The maximum zone-centre phonon frequency without LO shift of 10 crystals that contain phosphorus is calculated one by one with PET-OMat-S (UPET) until one reaches 607 cm⁻¹ within 9 cm⁻¹.

Volume per atom for each candidate, from earlier calculations:

```
candidate          volume per atom (Å³)
TaNb4P5 (C2/m)                    16.59
Cu2SiP2Cl2 (Fmm2)                 23.29
In7AsP6 (Imm2)                    26.88
TaVMoP3 (P3m1)                    14.60
GaInAsP (P-4m2)                   25.06
Al4GaP5 (R3m)                     20.88
V2PN (R-3m)                       11.24
Zn2GeAsP (P4mm)                   20.90
ZnSnP2 (P-4m2)                    23.19
AlIn2SbP2 (Imm2)                  27.48
```

For crystals that contain phosphorus, earlier results give a trend: where the volume per atom is larger, the maximum zone-centre phonon frequency without LO shift is mostly lower. The choice of candidates follows this. The first candidate, AlIn2SbP2, gives 355 cm⁻¹. To bring the result up, TaNb4P5 is calculated next, with a smaller volume per atom of 16.59 Å³. It gives 403 cm⁻¹. Below target, so smaller volume per atom next: V2PN, volume per atom 11.24 Å³, gives 602 cm⁻¹. This is the crystal sought. Search closed.